### Screening films that contain aluminium for one particular electron affinity

The task is to find, among 11 films that contain aluminium, one with an electron affinity of 4.18 eV, give or take 0.04 eV. Each candidate is calculated in turn with PBEsol in VASP.

The following table shows the band gap of each candidate. These values come from earlier calculations.

| candidate | crystal structure | film | band gap (eV) |
|---|---|---|---|
| AlGa3AsP3(11-20) | R3m | 3.9 Å | 1.78 |
| Al3Ga2Sb4As(11-20) | R3m | 4.3 Å | 1.31 |
| AlN(110) | rock salt | 11.5 Å | 1.18 |
| Al3In2As3P2(11-20) | R3m | 8.1 Å | 1.17 |
| Al2In3As3P2(010) | Cm | 8.3 Å | 1.22 |
| AlAs(11-20) | wurtzite | 8.0 Å | 1.62 |
| LaAlH6(11-20) | R-3m | 16.1 Å | 2.06 |
| GaAlAs2(100) | Pmn2_1 | 6.0 Å | 0.25 |
| Al2GaN3(100) | Cmc2_1 | 14.1 Å | 2.79 |
| AlAgO2(11-20) | P6_3/mmc | 7.2 Å | 1.50 |
| ScAl3N4(11-20) | P3m1 | 6.4 Å | 2.61 |

For films that contain aluminium, the band gap and the electron affinity tend to move in opposite directions. Earlier results show that a larger band gap mostly means a smaller electron affinity. The search follows that hint.

1. We start with AlN(110). The calculation gives 3.41 eV.
2. That is too low, so the next candidate should have a smaller band gap. The choice is GaAlAs2(100), whose band gap is 0.25 eV. It gives 4.99 eV.
3. That is too high, so the next candidate should have a larger band gap. The choice is Al3In2As3P2(11-20), whose band gap is 1.17 eV. It gives 4.17 eV.

This crystal matches 4.18 eV closely enough. The search is over.